For Ta2C (CdI2 type), what pressure gives a longitudinal speed of sound of 5.27 km/s within 0.01 km/s? Calculations with PET-OMAD-S, done in UPET, will tell us. Runs were not possible at arbitrary settings. We could use 0, 3, 6 and 9 GPa and no others.

At 0 GPa, the starting point, the calculation yields 4.99 km/s. We started at the edge of the range of settings. That result was too low, which left only the settings on one side as candidates. Of these, 6 GPa came next, with a result of 5.17 km/s. A linear estimate from the last two runs puts the target at roughly 9.3 GPa. The nearest setting available is 9 GPa, and the run there yields 5.26 km/s. This meets the target within the tolerance, and the search stops here. All together, three runs were made.